Volume per atom of Ni2Pt2Si3Ge (Pm) as a function of strain along [100] under uniaxial stress

The workflow varies the strain along [100] under uniaxial stress for Ni2Pt2Si3Ge (Pm). It stops when the calculated volume per atom is within 0.01 Å³ of 13.52 Å³. All runs use PBEsol in Quantum ESPRESSO 7.5. The available settings are limited to -2, -1, 0, +1 and +2 %.

A first calculation is made at 0 %. It returns 13.61 Å³. The current value is too high. It is known that stretching a crystal usually gives it more volume. The search therefore moves to -1 %, which gives 13.57 Å³. Fitting a straight line to the last two runs gives an estimate of -2.3 %. The run is made at -2 %, the nearest available setting. The result is 13.53 Å³. This meets the tolerance. The workflow ends the search.

The table that follows gives all runs in the sequence in which they were carried out.

| strain (%) | volume per atom (Å³) |
|---|---|
| 0 | 13.61 |
| -1 | 13.57 |
| -2 | 13.53 |